Here the question is at which shear strain between [001] and [010] the band gap of SiGe (Cm) comes to 0.43 eV (within 0.01 eV). Calculations with PBEsol in VASP provide the answer. Runs are available at 0, +0.75, +1.5 and +2.25 % and at no other settings.

Our first calculation was done at +2.25 %. It yields 0.30 eV. Because the first run was already at a limit of the range and came out too low, the remaining choices all fall on one side. +0.75 % was next in line and produced 0.41 eV. The last step went the right way but not far enough, so we continued to 0 %. This gives 0.43 eV. This meets the target of 0.43 eV within the tolerance, which concludes the search.